Looking among single layers for a given ionisation energy

Among 11 single layers, we look for one with an ionisation energy of 7.51 eV, to within 0.10 eV. Each candidate is calculated in turn with HSE06, using VASP. The crystal structures were relaxed beforehand with rev-vdW-DF2.

For each candidate the band gap is known from earlier calculations, and the values are as follows.

```
candidate	band gap (eV)
CrCl3	4.026
SnSb2Te4	0.819
BP	1.381
BSb	0.595
BAs	1.194
VBr3	2.500
CdBr2	4.515
Sc2Ge2S5	1.484
Sb4Te3Se3	0.960
HfSnS4	1.119
BN	5.638
```

We are guided by earlier results for single layers, in which those with a larger band gap mostly show a higher ionisation energy.

1. For BSb, the first candidate, the ionisation energy is 4.74 eV.
2. Since the value is too low, we pick a candidate with a larger band gap. That is CdBr2, at 4.515 eV, which yields 8.06 eV.
3. A straight line through the last two results puts the target at a band gap of about 3.866 eV. Of the remaining candidates, CrCl3 comes nearest (4.026 eV), and it gives 8.46 eV.
4. With CrCl3, the value went the wrong way despite the rule of thumb. Evidently the band gap is not the only factor, and the search goes on. We are above the target, so we move to a smaller band gap and take VBr3 (2.500 eV). The result is 7.48 eV.

The search is complete after four runs, since this crystal meets the requirement.